Aim: find the biaxial strain in the (010) plane at which Cd2Ag3BiO6 (C2/m) has a mean nearest-neighbour distance of 2.10 Å, within 0.01 Å, using r2SCAN in the unnamed plane-wave code. We can run at -3, -2, -1 and 0 % only.

First run at -2 %: 2.08 Å.

Because stretching a crystal usually moves its atoms apart, a value that is too low points to -1 % as the next setting. It gives 2.10 Å.

The result is within tolerance, which ends the search after two runs.